Finding the strain along [001] under uniaxial stress at which AlIn2N3 (I-4m2) reaches the wanted minimum direct gap

At what strain along [001] under uniaxial stress does AlIn2N3 (I-4m2) reach a minimum direct gap of 0.42 eV, to within 0.01 eV? I run PBEsol calculations in VASP to answer that. The available runs cover 0, +1.2, +2.4 and +3.6 %, with nothing in between.

At 0 %, the first run comes out at 0.48 eV. The first run was made at an extreme of the available settings, and the value obtained was too high. Only the settings on one side therefore remain, and +1.2 % is taken next. It gives 0.45 eV. Drawing a straight line through the last two results, I expect the target near +2.4 %. I run the nearest available setting, +2.4 %, and get 0.42 eV. This meets the target 0.42 eV within the tolerance, so no further runs are needed.